PBE calculations in VASP 6.6.1 are used to find the pressure that gives ScAlO3 (R3c) a minimum direct gap of 4.79 eV. A result within 0.01 eV counts as a match. Only 0, 2.5, 5 and 7.5 GPa can be used as settings.

The search starts at 0 GPa. The result there is 4.76 eV. An extreme setting was tried first. The value it gave was too low. Only one direction is left open. With 5 GPa, the value is 4.82 eV. A straight line through the last two runs reaches the target at about 2.5 GPa. The nearest available setting is 2.5 GPa. It gives 4.79 eV. This is within the tolerance of the target. The search ends.